At which biaxial strain in the (0001) plane does La2SO2 (P-3m1) have a maximum zone-centre phonon frequency without LO shift of 437.9 cm⁻¹? Tolerance 1.0 cm⁻¹. Runs use r2SCAN in VASP. Settings are limited to 0, +1.5, +3 and +4.5 %. Other values cannot be run.

Started at +3 %. Result: 426.9 cm⁻¹.

Too low. Probe at +4.5 % to find the direction. It gives 437.2 cm⁻¹.

That is within the tolerance. We stop here.